This search looks for the biaxial strain in the (0001) plane at which Zr2HfTi2N5 (R3m) has a strain normal to the plane of -1.25 %, within 0.10 %. Each run uses PBEsol in VASP. Runs are available only at -1.5, -0.75, +0.75 and +1.5 %.

The first run, at -0.75 %, gives 0.59 %. The last result was too high. The next setting was chosen on the side indicated by a known effect. That effect is that a crystal that is stretched in a plane usually gets thinner across it. With +0.75 %, the value is -0.60 %. A straight line through the last two runs reaches the target at about +1.57 %. The nearest available setting is +1.5 %. It gives -1.22 %. The search finished after three runs. The last result is within the tolerance.